## Finding the biaxial strain in the (0001) plane that gives Sc2AlGaO6 (R3) a chosen volume per atom

For Sc2AlGaO6 (R3), we search for the biaxial strain in the (0001) plane that gives a volume per atom of 10.716 Å³ within 0.040 Å³. The calculations use PBEsol in VASP 6.6.1. The available settings are -3, -1.5, 0, +1.5 and +3 %, and no others.

The search begins at 0 %, where the result is 10.328 Å³.

So far the result is too low, and stretching a crystal usually gives it more volume. The search therefore continues with +1.5 % and obtains 10.515 Å³.

Drawing a straight line through the last two results, we expect the target at about +3.1 %. The nearest setting, +3 %, yields 10.707 Å³.

With this value inside the tolerance, no further run is needed.

The runs described so far appear in the following table in the order of their completion.

\begin{tabular}{lr}
\hline
strain (\%) & volume per atom (Å³) \\
\hline
0 & 10.328 \\
1.5 & 10.515 \\
3 & 10.707 \\
\hline
\end{tabular}